Which of the 10 crystals that contain vanadium reaches a density of 8.406 g/cm³, within 0.300 g/cm³? We answer this by calculating candidates one at a time with r2SCAN in the unnamed plane-wave code.

To guide the choice, the table gives the mean atomic mass of every candidate, which we already have.

| candidate | mean atomic mass (u) |
|---|---|
| TaVC (P3m1) | 81.30 |
| VSi3C4 (P3m1) | 22.91 |
| ZrVMo2 (P2/m) | 83.52 |
| Ti2VCN2 (I4/mmm) | 31.12 |
| VMo2 (I4/mmm) | 80.95 |
| TiVC (R3m) | 36.94 |
| Ta6VC7 (Immm) | 87.19 |
| TiVIrMo (F-43m) | 96.74 |
| NbVMo (I4mm) | 79.93 |
| VIr3 (Cu3Au type) | 156.90 |

We let earlier results guide the search. For crystals that contain vanadium, those with a higher mean atomic mass have mostly shown a higher density. Our first calculation was for Ti2VCN2. Its density is 5.536 g/cm³. Too low. We therefore moved to a higher mean atomic mass and took TiVC, with 36.94 u. It yields 5.117 g/cm³. Here the rule of thumb fails. TiVC moves away from the target, so more than the mean atomic mass matters. Since the value is too low, we picked NbVMo, which has a higher mean atomic mass of 79.93 u. The result is 8.531 g/cm³. This crystal meets the target within the tolerance, so no further candidates were needed after three runs.